# Ge2AsP (single layer): ionisation energy against share of Ge replaced by Si

The goal is an ionisation energy of 6.114 eV for Ge2AsP (single layer), within 0.005 eV. The setting varied is the share of Ge replaced by Si. Calculations use PBE0@PBE in GPAW. Structure relaxation was done in a separate step with PBE. The available settings are limited to 0, 16.7, 50 and 83.3 %.

The search starts at 0 %. The result is 6.100 eV.

An extreme setting was used first. Its result is too low. This leaves the settings on one side only. The workflow selects 16.7 % from them and obtains 6.112 eV. The target of 6.114 eV is reached within the tolerance. The search stops after two runs.